This section looks for a c-axis product of resistivity and mean free path of 11.349 ×10⁻¹⁶ Ω m², within 0.800 ×10⁻¹⁶ Ω m², among 10 crystals that contain cadmium. We compute the c-axis product of resistivity and mean free path of each candidate separately, with PBEsol in the unnamed plane-wave code. The table below gives the volume per atom of every candidate. These values come from earlier calculations.

```
candidate,volume per atom (Å³)
CdAg2Au (P-3m1),17.387
La2CdCu (P4/mmm),25.723
CdPd (WC type),16.730
SrCd2Si2 (P-3m1),24.393
LiCd2P2 (I4/mmm),20.354
LaCdGe (P6_3mc),24.673
SrCdGe (P-6m2),26.956
NaCdSi (P4/nmm),22.474
SrCdSi (P-6m2),26.143
CdAu (NiAs type),21.557
```

The choice follows a trend seen in earlier results for crystals that contain cadmium. Those with a larger volume per atom mostly have a larger c-axis product of resistivity and mean free path. NaCdSi is calculated first. It gives 42.680 ×10⁻¹⁶ Ω m². The value exceeds the target. A smaller volume per atom is called for. CdAg2Au has 17.387 Å³ and gives 10.517 ×10⁻¹⁶ Ω m². This is too low. So a crystal with a larger volume per atom is next: LiCd2P2, with a volume per atom of 20.354 Å³. It gives 6.865 ×10⁻¹⁶ Ω m². For LiCd2P2, the value moved away from the target, contrary to the rule of thumb. The volume per atom alone does not decide the result. We continue. Since the result is too low, CdAu comes next. Its volume per atom of 21.557 Å³ is larger. The calculation gives 11.696 ×10⁻¹⁶ Ω m². This is the crystal that was sought.